**Films that contain oxygen screened for a target ionisation energy**

The task is to find, among 8 films that contain oxygen, a crystal with an ionisation energy of 6.727 eV, within 0.060 eV. Candidates are calculated one after another with PBEsol in SIESTA. The crystal structures had been relaxed with LDA before these calculations. For each candidate, the band gap has already been calculated. These values are collected in the following table.

```
candidate      crystal structure    film  band gap (eV)
MgSiO3(001)                 Pnma   7.1 Å            3.4
LiNbO3(11-20)                R3c   5.1 Å            3.5
ZrSiO4(110)             I4_1/amd   4.6 Å            4.0
TaNbO5(100)               Pmn2_1   7.6 Å            2.3
LaYSc2O6(010)                 Cm   5.1 Å            3.1
NaNbO3(11-20)                R3c  10.8 Å            2.5
Al2O3(001)                  C2/m   5.4 Å            3.2
HfSiO4(110)             I4_1/amd   4.6 Å            4.1
```

Among films that contain oxygen, a larger band gap has mostly been found together with a higher ionisation energy in earlier results. The search makes use of this. Starting with TaNbO5(100), the ionisation energy is found to be 6.253 eV. This is too low, so a crystal with a larger band gap is chosen next: NaNbO3(11-20), with a band gap of 2.5 eV. It gives 6.353 eV. A straight line through the last two results puts the target at a band gap of about 3.2 eV. Of the remaining candidates, Al2O3(001) comes nearest (3.2 eV), and it gives 6.705 eV. With this value the target of 6.727 eV is met within the tolerance, and this crystal is taken as the one sought.